Target: a transverse strain of −0.3 % for ZrNb2MoO8 (Pmm2), within 0.1 %, to be reached by adjusting the strain along [010] under uniaxial stress. Runs use PBEsol in VASP. Calculations are available at -3, -1.5, +1.5 and +3 % and at no other settings.

A first calculation at −3 % yields 0.9 %. A crystal that is stretched in one direction usually shrinks across it. With the current value too high, that points to −1.5 %, which gives 0.4 %.

Drawing a straight line through the last two results puts the target near +0.6 %. Next run at +1.5 %, the nearest available, gives −0.2 %. Target reached within the tolerance after three runs, so no further runs are needed.